Among 14 crystals that contain barium, we look for one whose mean nearest-neighbour distance is 2.6091 Å, allowing 0.0400 Å. Each candidate's mean nearest-neighbour distance is calculated in turn using LDA in SIESTA.

What we know beforehand is the mean atomic mass of every candidate, listed here:

```json
[
  {"candidate": "BaRh2As2 (I4/mmm)", "mean atomic mass (u)": 98.60},
  {"candidate": "BaSrZr2O6 (Imm2)", "mean atomic mass (u)": 50.34},
  {"candidate": "Ba2PdO3 (Immm)", "mean atomic mass (u)": 71.51},
  {"candidate": "BaPt2B2 (I4/mmm)", "mean atomic mass (u)": 109.82},
  {"candidate": "BaMg3O4 (Pm-3m)", "mean atomic mass (u)": 34.28},
  {"candidate": "Ba2Sr2BiSb (Imm2)", "mean atomic mass (u)": 130.11},
  {"candidate": "Ba3P2O8 (R-3m)", "mean atomic mass (u)": 46.30},
  {"candidate": "BaLiF3 (cubic perovskite)", "mean atomic mass (u)": 40.25},
  {"candidate": "BaRh2B2 (I4/mmm)", "mean atomic mass (u)": 72.95},
  {"candidate": "Ba2Ca2Zn3HgO8 (P4/mmm)", "mean atomic mass (u)": 54.97},
  {"candidate": "BaAlS2F (P4/mmm)", "mean atomic mass (u)": 49.49},
  {"candidate": "BaW2PbO8 (I-4)", "mean atomic mass (u)": 70.02},
  {"candidate": "BaInP (I4_1md)", "mean atomic mass (u)": 94.37},
  {"candidate": "Ba3SrCl8 (Pm-3m)", "mean atomic mass (u)": 65.27}
]
```

For crystals that contain barium, earlier results indicate that the mean atomic mass and the mean nearest-neighbour distance mostly rise together, with a higher mean atomic mass going with a larger mean nearest-neighbour distance. We let this guide the search.

The first candidate is Ba2PdO3, whose mean nearest-neighbour distance comes out at 2.2202 Å.

That is too low, so the next candidate should have a higher mean atomic mass: BaRh2As2, with 98.60 u, which gives 2.6235 Å.

We have therefore found the crystal in question and can stop here.